Here's a search for the share of Si replaced by Ge at which Si (diamond) has a mean nearest-neighbour distance of 2.406 Å (tolerance 0.003 Å). All runs are Tersoff, done in LAMMPS. The calculations can only be done at 0, 12.5, 50, 75 and 100 %. Any answer has to come from that set.

I started at 50 % and got 2.400 Å. That falls short of the target. To find the direction, the second run is at 75 %, giving 2.416 Å. So the search ends without a match. The results for 50 % and 75 % bracket 2.406 Å, but both are outside the tolerance. The nearest is 50 % at 2.400 Å, and a linear interpolation suggests the target would be reached at about 59 %.